## An elastic constant C44 target and a screen of crystals that contain oxygen

Among 11 crystals that contain oxygen, which one reaches an elastic constant C44 of 135.3 GPa, within 4.0 GPa? Candidates are calculated one by one with PBEsol in VASP 6.6.1. Here is the formation energy for each candidate, taken from earlier calculations:

```
candidate  structure  formation energy (eV/atom)
ScAlO3           R-3                       -3.29
BaBiAsO6        P312                       -1.65
LiCu3O2         R-3m                       -0.76
CaMgO2          R-3m                       -2.87
YAsO4         I4_1/a                       -2.48
SrMnWO6         P312                       -2.37
ZnCdO2           R3m                       -1.20
YScAl2O6       P-3m1                       -3.35
La2SO2         P-3m1                       -3.25
Al2CO          I-42d                       -1.27
LaMg2TaO6        R-3                       -2.99
```

Among crystals that contain oxygen, a higher formation energy mostly goes with a lower elastic constant C44, at least in earlier results. That is a useful guide here. The first candidate is LaMg2TaO6, and its elastic constant C44 comes out as 73.7 GPa. To bring the value up, YScAl2O6 is next, as its formation energy is lower (-3.35 eV/atom). The result is 133.4 GPa. With that, the search is over, since this crystal meets the target within tolerance.